Which of 14 sheets that contain selenium has an electron affinity of 4.09 eV, within 0.05 eV? The electron affinity is calculated for one candidate at a time, with rSCAN in GPAW 26.7.0. Structure relaxation was done earlier, with PBE+D3(BJ).

Earlier calculations give the band gap of each candidate. The table below lists them.

```
candidate                            form  band gap (eV)
ZrHfSe4                          2 layers           0.61
MoSe2                            2 layers           1.21
Cu2WSe2S2                    single layer           1.59
BiSbTeSe2                        2 layers           0.75
Bi2Se3                       single layer           1.24
ZrSeS                            4 layers           0.76
WSe2                             3 layers           1.19
ZrTeSe                           3 layers           0.49
PtSnSe4                          2 layers           0.74
ZrHf3Se4S4                   single layer           0.91
MoSeS                            2 layers           1.32
HfSe2       turned 180°, Se over a hollow           0.80
InSe                             2 layers           1.39
Sb2Te2Se                     single layer           0.88
```

In sheets that contain selenium, the band gap and the electron affinity mostly move in opposite directions, as earlier results show. Those with a larger band gap thus tend to have a smaller electron affinity. This guided the search.

The first candidate is ZrTeSe. Its electron affinity is 5.34 eV. The result is too high. The next crystal, MoSe2, has a larger band gap of 1.21 eV. It yields 4.10 eV. MoSe2 meets the target with 4.10 eV. The search took two runs.